**Pressure and the lattice parameter b of CoSbS (Pmn2_1)**

For CoSbS (Pmn2_1), the question was at which pressure its lattice parameter b would equal 4.76 Å, within 0.01 Å. It was answered with PBEsol calculations run in GPAW. Only 0, 2.5, 5 and 7.5 GPa were available as settings for the runs.

A first run was made at 0 GPa, giving 4.79 Å. At this point the result was too high. It is known that pressure usually shortens the lattice parameters, so the search moved to 5 GPa. This gave 4.73 Å.

From the last two runs, a linear estimate placed the target near 2.5 GPa. The closest setting that could be used was 2.5 GPa, where the value was 4.76 Å. The result matched the target of 4.76 Å within the tolerance, and no further runs were made.